Target: a bulk modulus of 183.36 GPa for TaSN (P4/nmm), within 2.00 GPa. Setting varied: share of S replaced by Se. Each run is calculated with PET-OMat-S in UPET. Calculations can be performed at 0, 25, 50, 75 and 100 % only.

A first calculation at 75 % gives 176.43 GPa.
Too low, but a single run cannot show which way to move. The second run, at 100 %, yields 167.43 GPa.
The last two runs define a straight line that meets the target at about 56 %. The nearest possible setting, 50 %, yields 184.54 GPa.
The result matches the target 183.36 GPa within the tolerance, so no further runs are needed.